Here the goal is a density of 4.02 g/cm³ for Mg7ZnO8 (P2/m), to within 0.01 g/cm³, by adjusting the pressure. I did the calculations with PBE in VASP 6.6.1. My runs are limited to 0, 1.5, 3 and 4.5 GPa, with nothing in between.

First I tried 0 GPa. That gives 3.91 g/cm³.

The result so far is too low, and pressure raises the density. That points to 3 GPa, and the run there gave 3.98 g/cm³.

A straight line through the last two runs reaches the target at about 4.7 GPa. The nearest setting I can use is 4.5 GPa, which gives 4.02 g/cm³.

That falls inside the tolerance, and the search took three runs in total.

I've put every run from above into the table below, in chronological order.

| pressure (GPa) | density (g/cm³) |
|---|---|
| 0 | 3.91 |
| 3 | 3.98 |
| 4.5 | 4.02 |